# Locating a crystal with a given Debye temperature among crystals that contain oxygen

Among 9 crystals that contain oxygen, we look for one with a Debye temperature of 513 K, within 10 K. Each candidate is calculated in turn, using PBE in VASP. The mean atomic mass is already known for every candidate and is listed below.

| candidate | mean atomic mass (u) |
|---|---|
| SnPbBi2O6 (R-3) | 84 |
| MgPdO2 (Pmna) | 41 |
| Ba2ZrTaO6 (P4/mmm) | 64 |
| Zn2SnO4 (spinel) | 45 |
| HgO (wurtzite) | 108 |
| MgZnSiSnO6 (R3) | 33 |
| BaTi2PbO6 (Fm-3m) | 54 |
| CO2 (P4_12_12) | 15 |
| CdO (wurtzite) | 64 |

In earlier results for crystals that contain oxygen, candidates with a higher mean atomic mass have mostly had a lower Debye temperature, which points the search in a useful direction.

1. The first candidate is Zn2SnO4, with a Debye temperature of 402 K.
2. To bring the value up, we pick MgPdO2, whose mean atomic mass of 41 u is lower. This yields 368 K.
3. Contrary to the rule of thumb, MgPdO2 takes us further from the target. The mean atomic mass is clearly not the only factor, and the search goes on. To bring the value up, we pick MgZnSiSnO6, whose mean atomic mass of 33 u is lower. This yields 514 K.

Since the result lies within the tolerance, this is the crystal sought and no further candidates need checking.